The question was which of 9 crystals of space group I-4 would reach a band gap of 2.49 eV, to within 0.10 eV. To answer it, the band gap was calculated for one candidate after another with PBEsol, using GPAW. All crystals had first been relaxed with PBE, and these structures were then used for the calculations.

For all candidates, the mean atomic mass was already available, as shown in the table.

| candidate | mean atomic mass (u) |
|---|---|
| BeSO4 | 17.51 |
| Al4GaP5 | 33.25 |
| MgCu2PbTe4 | 108.62 |
| BaSrSnPbO6 | 64.69 |
| Cu2HgSiSe4 | 83.96 |
| MgZnCd2Te4 | 103.11 |
| Cu2HgSiS4 | 60.50 |
| Cu2HgSiTe4 | 108.27 |
| MgZnCd2Se4 | 78.80 |

For crystals of space group I-4, earlier results had shown that a higher mean atomic mass mostly went with a smaller band gap. The next candidate was chosen with this in mind.

First, MgCu2PbTe4 was calculated, giving a band gap of 0.00 eV.

The value was too low. The next candidate therefore had a lower mean atomic mass: BaSrSnPbO6, with 64.69 u, which gave 0.47 eV.

This was too low, so a crystal with a lower mean atomic mass was chosen next: Al4GaP5, whose mean atomic mass was 33.25 u. It gave 1.54 eV.

To bring the value up, a candidate with a lower mean atomic mass was needed. The choice was BeSO4, at 17.51 u, and its result was 6.93 eV.

In total, four runs were made. Judging from the results and the rule used for the search, the mean atomic mass of the wanted crystal was expected to lie between 17.51 u and 33.25 u. None of the remaining candidates had a mean atomic mass in this range, so the search ended there. The closest value had been 1.54 eV, obtained for Al4GaP5.